## Finding a target maximum instantaneous d-shell moment among crystals that contain gallium

Candidates: 16 crystals that contain gallium. Target: a maximum instantaneous d-shell moment of 1.1 μB, within 0.1 μB. Method PBEsol+DMFT, code w2dynamics 1.1.5 on the bands of Quantum ESPRESSO 7.5, one candidate per run. Structure relaxation was done separately, with r2SCAN, before these calculations. DMFT describes the paramagnet at 600 K.

Previously calculated maximum lasting d-shell moment for each candidate:

| candidate | structure | max. lasting moment of a d shell (μB) |
|---|---|---|
| VGa | Cmcm | 0.3 |
| GaFe3 | Cu3Au type | 1.8 |
| La2MnGaO6 | R-3 | 3.8 |
| VGa | P4/mmm | 0.3 |
| Ga2Co3GeSn | C2/c | 0.3 |
| Mn2GaAgTe4 | I-42m | 4.8 |
| AlGaRh2 | Heusler | 0.0 |
| Li2GaRh | F-43m | 0.0 |
| GaRu3 | Cu3Au type | 0.3 |
| VGaS2 | R-3m | 0.4 |
| VGaNi2 | Heusler | 0.4 |
| NbGaO2 | R-3m | 0.1 |
| Nb6AlGa | Pm-3 | 0.2 |
| Sc2Ga4FeGe2 | I4/mmm | 0.2 |
| Mn2Ga | I4/mmm | 0.6 |
| Al4GaCo5 | P4/mmm | 0.2 |

Trend from earlier results, limited to crystals that contain gallium: larger maximum lasting d-shell moment, mostly larger maximum instantaneous d-shell moment. Candidates are picked accordingly. The first candidate is Sc2Ga4FeGe2, with a calculated maximum instantaneous d-shell moment of 1.7 μB. The result exceeds the target. Next is a crystal with a smaller maximum lasting d-shell moment, Li2GaRh (0.0 μB), which gives 1.1 μB. With 1.1 μB, Li2GaRh meets the target after two runs.